**CaMgGe (half-Heusler): finding the biaxial strain in the (111) plane that gives the wanted maximum zone-centre phonon frequency without LO shift**

Target: a maximum zone-centre phonon frequency without LO shift of 236.1 cm⁻¹ for CaMgGe (half-Heusler), within 0.8 cm⁻¹. To get there, the biaxial strain in the (111) plane is changed and each run is calculated in VASP with PBEsol. Runs can be done only at -3, -2, -1 and 0 %.

The first setting tried is 0 %, which gives 225.8 cm⁻¹. With the first run at the end of the range and the result too low, the search can only go one way. -1 % comes next and gives 230.8 cm⁻¹. The last two runs, joined by a straight line, put the target near -2.1 %. Next is -2 %, the nearest available, with 236.2 cm⁻¹. That is within the tolerance of the target, so the search stops here.